**Finding the biaxial strain in the (001) plane that gives Pb4SeS3 (Cmmm) its desired mean nearest-neighbour distance**

Calculations with PBE, performed in the unnamed plane-wave code, are used to locate the biaxial strain in the (001) plane at which Pb4SeS3 (Cmmm) has a mean nearest-neighbour distance of 2.9510 Å, within 0.0090 Å. Within this study, a crystal can be computed at -3, -1.5, 0, +1.5 and +3 % only.

At -3 %, the starting point, the calculation returns 2.9293 Å. It is well established that stretching a crystal usually moves its atoms apart. As the current result was too low, the setting -1.5 % was the sensible next choice, and it returned 2.9756 Å. No setting met the target. The results at -3 % and -1.5 %, which are neighbouring settings, bracket 2.9510 Å, yet neither lies within the tolerance. The closer of the two is -3 %, at 2.9293 Å, and a straight-line interpolation between them reaches the target near -2.3 %.